Target: a volume per atom of 16.4 Å³ for Sc3InN (Pm-3m), within 0.1 Å³. Setting varied: biaxial strain in the (001) plane. Method: PBEsol in Quantum ESPRESSO 7.5. Values are available at -4.5, -3, -1.5 and 0 %. Other settings have no entries.

We start at -1.5 %. This gives 16.8 Å³. Because stretching a crystal usually gives it more volume, a value that is too high calls for a move to -3 %. The run with -3 % gives 16.5 Å³. That is within the tolerance. In total the search took two runs.